The aim is to find which of 11 iodine-doped crystals has a maximum gap near the Fermi level of 1.04 eV to within 0.05 eV. Candidates are taken one at a time and calculated with PBE in GPAW 26.7.0.

Earlier calculations provide the change in volume per atom of every candidate, as summarized in the following table.

\begin{tabular}{lrrr}
\hline
candidate & crystal structure & defect & change in volume (\%) \\
\hline
Zn3CdSe4 & Pmm2 & I-doped, +1.2\% biaxial strain in the (100) plane, cell of 32 atoms & 2.13 \\
KLiTe & P4/nmm & I-doped, −1\% biaxial strain in the (001) plane, cell of 24 atoms & 4.59 \\
ZnCdSe2 & P3m1 & I-doped, cell of 36 atoms & 2.66 \\
CuBS2 & I-42d & I-doped, cell of 32 atoms & 3.53 \\
ZnTe & zinc blende & I-doped, cell of 32 atoms & 2.30 \\
Zn2TeSe & P-4m2 & I-doped, cell of 32 atoms & 2.12 \\
Al2S3 & R-3c & I-doped, cell of 30 atoms & 4.29 \\
ZnSe & I-4m2 & I-doped, −1\% biaxial strain in the (001) plane, cell of 32 atoms & 2.62 \\
AlCuS2 & I-42d & I-doped, cell of 32 atoms & 3.43 \\
Cs2Au2Br3Cl3 & Fmm2 & I-doped, cell of 30 atoms & 1.24 \\
Pb2SeS & R-3m & I-doped, cell of 28 atoms & 2.09 \\
\hline
\end{tabular}

Among iodine-doped crystals, a larger change in volume per atom mostly goes with a larger maximum gap near the Fermi level, according to earlier results. This guided which candidate to try next. Our first candidate, I-doped Zn2TeSe, gives a maximum gap near the Fermi level of 0.82 eV. Too low, so we move to a larger change in volume per atom. The candidate I-doped ZnSe has 2.62 % and gives 1.10 eV. The result is above the target. We therefore pick I-doped ZnTe, whose change in volume per atom is smaller at 2.30 %, and obtain 1.05 eV. This is the crystal we were looking for, so the search ends here.